**Determination of the share of As replaced by Sb at which SnAs (rock salt) attains a target volume per atom**

The aim was to find the share of As replaced by Sb for which the volume per atom of SnAs (rock salt) equals 28.203 Å³ to within 0.200 Å³. To this end, PBEsol calculations were run with VASP. Calculations can be performed only at the following settings: 0, 25, 50, 75 and 100 %.

The first run, at 25 %, gave 24.658 Å³. With the value below the target and only one run available, a second point was required. At 0 %, 23.378 Å³ was obtained. A straight line through the last two runs reaches the target at about 94 %. The nearest available setting, 100 %, was used next and gave 28.191 Å³. This lies within the tolerance, and the search is ended.